**Tuning the in-plane stress of ScGa2InO6 (R3) through the biaxial strain in the (0001) plane**

Calculations with PET-MAD-S 1.6 in UPET are used to find the biaxial strain in the (0001) plane at which the in-plane stress of ScGa2InO6 (R3) comes to 2.85 GPa, within 0.60 GPa. The available runs cover -1.5, -0.75, +0.75 and +1.5 % and nothing in between.

A first run at -1.5 % returns -6.50 GPa. The value so far is too low. Since more stretching needs more tensile stress, the next setting to try is -0.75 %, which gives -3.23 GPa. The last two results, joined by a straight line, suggest about +0.64 %. At +0.75 %, the nearest setting on offer, the value is 2.97 GPa. With the target reached within the tolerance, no further runs are needed. In total the search took three runs.